To find the biaxial strain in the (100) plane at which W3MoSe5S3 (Cm) has a minimum direct gap of 1.322 eV (within 0.008 eV), I ran a series of PBE+D3(BJ) calculations with GPAW 26.7.0. The choice is restricted to -1.6, -0.8, 0, +0.8 and +1.6 %, since those are the only settings at which runs can be made.

The search begins at +0.8 %, which gives 1.294 eV. That is too low, and since a single run does not show which way to go, a second run was made at -0.8 %, giving 1.206 eV. A linear estimate from the last two results points to roughly +1.31 %. Running at +1.6 %, the nearest setting to that, gives 1.323 eV. The result is within the tolerance, which ends the search after three runs.